Finding the biaxial strain in the (001) plane at which the density of ZrHf2GeO8 (P2/m) is 7.481 g/cm³, within 0.004 g/cm³, took several MACE-MPA-0 calculations in MACE, which I describe below. The settings open to us are -1.5, -1, -0.5 and 0 %, and no other values can be run.

The first run, at −1.5 %, gave 7.510 g/cm³. The value so far was too high, and since stretching a crystal usually lowers its density, the next setting had to lie on the side that corrects this. I chose −1 %, which gave 7.480 g/cm³. Since this lies within the tolerance, the search was complete after two runs.